**Picking a crystal by its Young's modulus from among crystals that contain nickel**

Among 8 crystals that contain nickel, I looked for a Young's modulus of 159 GPa to within 1 GPa, calculating one candidate at a time with EAM in LAMMPS 22 Jul 2025.

For each candidate, the volume per atom is known from earlier calculations. Here are the values.

| candidate | volume per atom (Å³) |
|---|---|
| Fe2Co2NiPt (P4mm) | 11.49 |
| Ni3Pd2Pt3 (Pmmm) | 13.30 |
| Ni4Pt (R-3m) | 11.63 |
| Ni3Pd (Imm2) | 12.13 |
| Ni2AuPd (I-4m2) | 13.61 |
| Ni5Pd (P-6m2) | 11.76 |
| CoNi2Pd (Cmmm) | 12.12 |
| Fe2Ni8PdPt (P2/m) | 11.49 |

For crystals that contain nickel, earlier results show a clear tendency: a larger volume per atom mostly comes with a lower Young's modulus. I let this guide the choice.

I began with Fe2Co2NiPt and got 184 GPa. The value is too high, so the next candidate has a larger volume per atom: Ni3Pd, at 12.13 Å³, giving 148 GPa. The linear estimate from the last two results is a volume per atom of about 11.93 Å³. Ni5Pd, with 11.76 Å³, is nearest among those left and gives 162 GPa. The result is above the target, so I picked CoNi2Pd, whose volume per atom is larger at 12.12 Å³. It gives 159 GPa. That meets the target of 159 GPa, so this crystal is the one.